# Selecting from crystals of space group P2/m by density

Of 12 crystals of space group P2/m, which reaches a density of 7.419 g/cm³ (tolerance 0.400 g/cm³)? Each candidate is calculated in turn with PET-OMAD-S in UPET 0.3.1. Listed below, the mean atomic mass of every candidate, known beforehand.

| candidate | mean atomic mass (u) |
|---|---|
| Zr4In5Co2 | 96 |
| TaW3Si8 | 80 |
| Y6ScBN8 | 44 |
| YScIn2N4 | 52 |
| TiNbMo2 | 83 |
| Ta6CN5 | 97 |
| Ta2NbWO8 | 64 |
| TiTaC2 | 63 |
| W3Mo | 162 |
| Pb6Te5Se | 163 |
| Mg2ZnGe3S6 | 44 |
| Ti2NbWO8 | 42 |

Earlier results for crystals of space group P2/m show that a higher mean atomic mass mostly goes with a higher density. This guides the choice of the next candidate.

First candidate: W3Mo, with a density of 17.208 g/cm³. Since the value is above the target, YScIn2N4 follows, with its lower mean atomic mass of 52 u. It gives 6.897 g/cm³. Linear estimate from the last two results: mean atomic mass about 58 u. Closest remaining candidate TiTaC2 (63 u) gives 10.065 g/cm³. Search ended without a match after three runs. From the results so far and the search rule, the wanted crystal should have a mean atomic mass between 52 u and 63 u, but no untried candidate falls in that range. Closest result: YScIn2N4, at 6.897 g/cm³.